The aim is to find the biaxial strain in the (0001) plane at which TiNbAlC (P-3m1) has a density of 5.313 g/cm³, to within 0.010 g/cm³. Each run uses PBE in VASP 6.6.1. Calculations are available only at -1.5, -0.75, 0, +0.75 and +1.5 %.

A first calculation at 0 % yields 5.200 g/cm³. The current result is too low, and stretching a crystal usually lowers its density. This points to -0.75 % as the next setting. The run there gives 5.256 g/cm³. A linear estimate from the last two results puts the target near -1.51 %. The closest setting available, -1.5 %, gives 5.314 g/cm³. With the target at 5.313 g/cm³, the result falls within the tolerance. The search therefore stops.